Search among 10 crystals that contain antimony for a formation energy of -0.4779 eV/atom within 0.0300 eV/atom, calculating one candidate at a time with r2SCAN in the unnamed code.

Candidates and their known mean atomic mass:

```
candidate             mean atomic mass (u)
Li2TaSbO6 (R-3)                       41.3
AlGa6InSb6As2 (Imm2)                  90.0
Al2GaInSbP3 (P1)                      56.6
In7Sb6As (R3m)                       114.9
VSb2 (I4/mcm)                         98.2
Ca3Ag3Sb2P (P-6)                      79.8
Cu2Au4Pd3Sb3 (P3m1)                  133.3
InAuSb2 (P-4m2)                      138.8
Ga4SbAs3 (Amm2)                       78.2
AlGa3SbAsP2 (Pm)                      61.8
```

For crystals that contain antimony, earlier results link a higher mean atomic mass mostly to a higher formation energy, which guides the next choice.

1. Beginning with AlGa3SbAsP2, the result is -0.4122 eV/atom.
2. To bring the result down, Al2GaInSbP3 was tried, having a lower mean atomic mass of 56.6 u. It gives -0.4580 eV/atom.

This is the crystal sought, found after two runs.